### Effect of thickness of a film with (110) faces on the minimum direct gap of InN (zinc blende)

At which thickness of a film with (110) faces does the minimum direct gap of InN (zinc blende) equal 0.34 eV, within 0.04 eV? The question is answered by PBEsol calculations in GPAW 26.7.0. Runs are restricted to the settings 3.5, 7, 10.6 and 14.1 Å.

At 7 Å, the first run yields 0.66 eV.

With the value too high and the trend unknown, the next run is placed at 14.1 Å, giving 0.32 eV.

The target of 0.34 eV is reached at 14.1 Å, with a value of 0.32 eV. This completes the search after two runs.